To find the biaxial strain in the (0001) plane at which the strain normal to the plane of HfSnS4 (P3m1) comes to 0.6 % (within 0.1 %), I ran PET-OMat-S+D3(BJ) calculations in UPET. Runs were only possible at -2, -1, +1 and +2 %, so the answer is limited to those points.

The first run, at −2 %, gives 1.2 %.

Given that a crystal that is stretched in a plane usually gets thinner across it and that the result is too high, +1 % is next. That run returned −0.5 %.

From a linear estimate through the last two runs, the target should be near −0.9 %. The closest available setting, −1 %, gives 0.6 %.

With that, the target is met within tolerance and no further runs are needed.